This search looked for a volume per atom of 16.3 Å³, within 0.3 Å³, among 9 crystals that contain palladium. The volume per atom was computed candidate by candidate with SevenNet-0 in SevenNet.

For all candidates, the mean atomic mass was known beforehand:

```
candidate	structure	mean atomic mass (u)
Ag2PdO2	Immm	70.83
La2PdPtBi2	R3m	166.21
Fe5Co2NiPd2	Amm2	66.86
In2Pd3Bi2	C2/m	138.12
InCu4Pd	F-43m	79.24
InPd	R-3m	110.62
NiAgPd4Sn2	Pmmm	103.71
NiPdGe2	Pmn2_1	77.59
Pd4Se5S3	R3	76.39
```

Earlier results for crystals that contain palladium showed that those with a higher mean atomic mass mostly had a larger volume per atom. This trend guided the choice of candidates.

For La2PdPtBi2, the first candidate, the result was 28.3 Å³.

Above target, so the search moved to a lower mean atomic mass: InCu4Pd (79.24 u) gave 13.9 Å³.

A linear estimate from the last two results placed the target near a mean atomic mass of 93.73 u. The closest candidate left was NiAgPd4Sn2, at 103.71 u, which gave 16.4 Å³.

NiAgPd4Sn2 met the target with 16.4 Å³, after three runs.